# Searching over biaxial strain in the (001) plane for a target band gap in YIn2N3 (Immm)

For YIn2N3 (Immm) I wanted the biaxial strain in the (001) plane at which the band gap reaches 0.240 eV, within 0.006 eV. I searched for it with PBE calculations in GPAW. The settings are limited to -0.8, 0, +0.8 and +1.6 %, so any run has to use one of them.

The search began at 0 %, with a result of 0.332 eV. The value is too high, and one run alone does not show the direction. A second run at +0.8 % gave 0.290 eV. Drawing a straight line through the last two results, I expected the target near +1.75 %. The closest setting I could use was +1.6 %, which gave 0.242 eV. Since this lies within the tolerance, no further runs were needed. The search took three runs in total.

All runs mentioned so far are listed below in the order in which they were run.

| strain (%) | band gap (eV) |
|---|---|
| 0 | 0.332 |
| 0.8 | 0.290 |
| 1.6 | 0.242 |